Calculations with r2SCAN in VASP 6.6.1 are used to determine the biaxial strain in the (001) plane at which the volume per atom of Si3N4 (Fd-3m) equals 8.09 Å³, within 0.02 Å³. It is assumed that runs are possible at -1.5, -0.75, 0, +0.75 and +1.5 % and at no other settings.

First, the calculation is carried out at +0.75 %. The result is 8.33 Å³. It is known that stretching a crystal usually gives it more volume. With the current value too high, the setting is therefore moved to 0 %, and 8.25 Å³ is obtained. From a linear estimate based on the last two results, the target should be reached near -1.50 %. The run is therefore made at -1.5 %, the closest setting available, and 8.09 Å³ is obtained. The result agrees with the target within the tolerance, so the search is stopped after three runs.

In the table that follows, the runs are reproduced in the sequence in which they were carried out.

| strain (%) | volume per atom (Å³) |
|---|---|
| 0.75 | 8.33 |
| 0 | 8.25 |
| -1.5 | 8.09 |